# Search over pressure for a target lattice parameter a of Ce3ZrO8 (C2/m)

Calculations with SevenNet-l3i5 in SevenNet 0.13.0 were used to find the pressure giving Ce3ZrO8 (C2/m) a lattice parameter a of 12.4327 Å, within 0.0200 Å. Only the settings 0, 5, 10 and 20 GPa were available for the runs.

At 20 GPa, the first run gave 12.2284 Å. The result up to this point was too low, and pressure usually shortens the lattice parameters. The search therefore went on with 5 GPa, which gave 12.4854 Å.

A straight line through the last two runs reached the target at about 8.1 GPa. The nearest setting available, 10 GPa, gave 12.3911 Å. Between the neighbouring settings 5 GPa and 10 GPa the result passed through 12.4327 Å, but no available setting came within the tolerance. The closest result, 12.3911 Å, came from 10 GPa. A linear estimate put the crossing at about 7.8 GPa.